**Search over biaxial strain in the (001) plane for a wanted density of GaInP2 (P-4m2)**

The aim of this search is to find the biaxial strain in the (001) plane at which the density of GaInP2 (P-4m2) reaches 4.253 g/cm³, within 0.006 g/cm³. Each setting is checked by a calculation with GFN1-xTB in tblite 0.8.0. Runs are possible only at the following settings: -1, 0, +1 and +2 %.

Starting at +2 %, the workflow obtains 4.181 g/cm³. The latest result is too low. The next setting is taken from the side indicated by the fact that stretching a crystal usually lowers its density, so the search proceeds to 0 %, where the value is 4.252 g/cm³. This meets the target within the allowed tolerance, and the search ends with two runs in total.